Among 10 crystals of four elements, a crystal is sought with an effective electron mass of 0.22 mₑ, within a tolerance of 0.01 mₑ. The effective electron mass of each candidate is calculated in turn with PBEsol, using CP2K. These calculations start from structures that had already been relaxed with r2SCAN. The table below lists the band gap of each candidate, taken from earlier calculations.

\begin{tabular}{lrr}
\hline
candidate & structure & band gap (eV) \\
\hline
Sr3Zr2HfO9 & P4/mmm & 3.3 \\
BaHf2SnO6 & Pmm2 & 3.1 \\
Hf2SiGeO8 & Imm2 & 2.5 \\
AlGa4InP6 & P3m1 & 0.9 \\
CsAlBr2Cl2 & R3m & 0.8 \\
MgSn2TeO6 & Fm-3m & 1.9 \\
NaAuC2N2 & R-3 & 1.2 \\
NaYSn2O6 & P4/mmm & 1.5 \\
LiZr2AlO6 & Pmm2 & 2.1 \\
Zn2SiSnO6 & P2\_1/c & 2.1 \\
\hline
\end{tabular}

For crystals of four elements, earlier results suggest that a larger band gap usually accompanies a larger effective electron mass, and the candidates are chosen with this in mind.

The first candidate is AlGa4InP6, for which the effective electron mass comes out as 0.17 mₑ.

This result is too low, so a crystal with a larger band gap is taken next: NaAuC2N2, with a band gap of 1.2 eV. It gives 0.20 mₑ.

A straight line through the last two results places the target at a band gap of about 1.4 eV. Of the remaining candidates, NaYSn2O6 comes closest, with 1.5 eV, and gives 0.22 mₑ.

This identifies the crystal sought, and the search concludes after three runs.